We calculate the volume per atom of 10 crystals of space group P-6m2 that contain iridium one by one with r2SCAN in the unnamed code until one reaches 15.1 Å³ within 0.1 Å³.

Below, we list the mean atomic mass of each candidate, available before the search.

```
candidate  mean atomic mass (u)
Ir3Mo                       168
Ir3Ru3W2                    156
Cr3Co3Ir2                    90
Au2PtIr                     195
IrMo3                       120
CuIr3                       160
NiIr11                      181
Pt6RhIr                     183
Ir4SiGe                     145
IrRu5                       116
```

For crystals of space group P-6m2 that contain iridium, earlier results show that the volume per atom mostly rises with the mean atomic mass, with a higher mean atomic mass giving a larger volume per atom. This steers the search.

Our first calculation, for Au2PtIr, yields a volume per atom of 16.1 Å³.

The result is too high, so we move to a crystal with a lower mean atomic mass: Ir3Mo, with 168 u. It gives 14.5 Å³.

By linear estimate from the last two results, the target lies near a mean atomic mass of 178 u. The closest remaining candidate, NiIr11 at 181 u, gives 14.0 Å³.

The result for NiIr11 moves away from the target, against the rule of thumb, so mean atomic mass does not decide everything. We continue the search. We are below the target and move to a higher mean atomic mass: Pt6RhIr, at 183 u, yields 15.1 Å³.

This crystal meets the criterion, and the search closes.